For Ga3InO6 (Cm), we search for the biaxial strain in the (010) plane that gives a minimum direct gap of 1.76 eV within 0.01 eV. The runs use PBE in the unnamed code. Calculations are available only at -3, -2, -1 and 0 %.

The search begins at −2 %, with a result of 1.81 eV. This is too high. One run does not show which way to go. A second run at −3 % gives 1.83 eV. A straight line through the last two points meets the target near +0.5 %. We take 0 %, the nearest setting, which gives 1.70 eV. A straight line through the last two runs reaches the target at about −1.4 %. The nearest available setting is −1 %. It gives 1.76 eV. The target is reached within the tolerance. In total, four runs were made.